# Which of the crystals of 5 elements has the mean nearest-neighbour distance we want

Here's the question. We have 14 crystals of 5 elements. Which one has a mean nearest-neighbour distance of 2.233 Å, within 0.030 Å? We calculate the mean nearest-neighbour distance with PET-OMAD-S in UPET, one candidate at a time.

We don't have to calculate the mean atomic mass. It's already known for every candidate:

```
candidate               mean atomic mass (u)
AlAgSiTeSe3 (P1)                        75.4
Sr3Ga3Si2GeH3 (R3)                      50.3
AlGa5In2As6N2 (Cm)                      67.7
Ga4In2SbAs3P2 (P1)                      76.4
CsRbSnIBr5 (Imm2)                       95.9
KLaZrTiO6 (F-43m)                       41.3
YScAl2In2N6 (C2)                        41.8
AlGaIn2Sb2As2 (Pm)                      90.0
ZrHf2Si2GeN8 (C2)                       49.2
Y2Sc2AlIn3N8 (P2)                       47.0
Co3Ni3Sn4TeS3 (Cm)                      75.1
Ba2SrCaTi4O12 (I4/mmm)                  39.3
MgZnCdHg3Te6 (P1)                      130.8
Sn2Pb2TeSeS2 (Pm)                      115.3
```

Earlier results on crystals of 5 elements tell us something. Mean atomic masses and mean nearest-neighbour distances mostly rise together there. A higher mean atomic mass points to a larger mean nearest-neighbour distance. That guides the search. Let's begin with ZrHf2Si2GeN8. We get 1.809 Å. Below target. Next is AlGaIn2Sb2As2, whose mean atomic mass is higher, at 90.0 u. We get 2.550 Å. The straight line through the last two results hits the target near 72.5 u in mean atomic mass. Of the crystals left, Co3Ni3Sn4TeS3 is nearest, with 75.1 u. It comes out at 2.309 Å. Put a straight line through the last two results. It puts the target at a mean atomic mass of about 70.4 u. Of those left, AlGa5In2As6N2 comes closest, at 67.7 u. It gives 2.217 Å. So this is the crystal we were looking for.